## Target in-plane stress of TaWSiC (R3m) and the biaxial strain in the (0001) plane that yields it

For TaWSiC (R3m), we vary the biaxial strain in the (0001) plane until the in-plane stress matches 2.4 GPa within 0.4 GPa. All runs use PBE in VASP 6.6.1. The available settings are limited to -2, -1, +1 and +2 %.

The search begins at -2 %, which gives -4.1 GPa.

We know that more stretching needs more tensile stress. As the present value is too low, the search continues with +1 % and obtains 2.2 GPa. This lies within the tolerance of the target, and the search ends here.